This brief searches 8 crystals of three elements for a net spin moment per atom of 0.748 μB within 0.030 μB. Candidates are calculated one by one with RPBE in the unnamed code. Earlier calculations supply the volume per atom for the candidates, tabulated here.

| candidate | volume per atom (Å³) |
|---|---|
| NiAg2Ru (P4/mmm) | 15.60 |
| Ni2AgIr3 (P3m1) | 14.32 |
| NiPt2Ru (P4/mmm) | 14.59 |
| TiAlCo2 (P4/mmm) | 12.76 |
| Ni2CuIr3 (P3m1) | 13.47 |
| FeCo2Si (Heusler) | 11.41 |
| CrCo2Si (Heusler) | 11.43 |
| VCo2Si (Heusler) | 11.66 |

In crystals of three elements, as earlier results show, a smaller net spin moment per atom mostly accompanies a larger volume per atom. The search uses this as a guide.

The first candidate is CrCo2Si, with a net spin moment per atom of 1.000 μB. That is too high. The next candidate has a larger volume per atom: TiAlCo2 (12.76 Å³), which gives 0.249 μB. By a linear estimate, the target corresponds to a volume per atom of about 11.88 Å³. Of the remaining candidates, VCo2Si is closest at 11.66 Å³. Its result is 0.747 μB. The search ends with this crystal, which meets the target after three runs.